At what biaxial strain in the (010) plane does the mean nearest-neighbour distance of AlGa2P3 (C222) reach 2.358 Å, within 0.002 Å? Calculations with PET-OMAD-S in UPET answer the question. Runs were possible at a fixed set of values, namely -3, -1.5, 0, +1.5 and +3 %.

We start at +3 %. The result is 2.381 Å.

The value stands too high at this point. Because stretching a crystal usually moves its atoms apart, the right move is clear. The search goes to 0 %. There it finds 2.358 Å. It lies within the tolerance of the target. No further run is needed.